The task is to find, among 8 crystals that contain tin, one whose band gap is 1.5 eV within 0.1 eV. The band gap comes from PBEsol calculations in Quantum ESPRESSO, run for one candidate at a time. The formation energy of each candidate is already known from earlier calculations:

| candidate | formation energy (eV/atom) |
|---|---|
| HfZn2SnO6 (R3) | -2.158 |
| K2SnCl6 (P2_1/c) | -1.536 |
| ScCuSn2O6 (Pmm2) | -1.765 |
| Si3Ge2Sn5 (R3m) | 0.110 |
| Ge3Sn (I-42d) | 0.136 |
| Ba3Ti2SnO9 (Pmm2) | -2.914 |
| CsSnI2Cl (Pmmm) | -1.215 |
| LiNi2Sn (Heusler) | -0.277 |

Among crystals that contain tin, a higher formation energy has mostly gone with a smaller band gap in earlier results, so the next candidate is chosen accordingly.

1. The first candidate is Si3Ge2Sn5, with a band gap of 0.0 eV.
2. That is too low, so the next pick has a lower formation energy: CsSnI2Cl, with -1.215 eV/atom. It gives 1.5 eV.

After two runs, the target is met by CsSnI2Cl with 1.5 eV.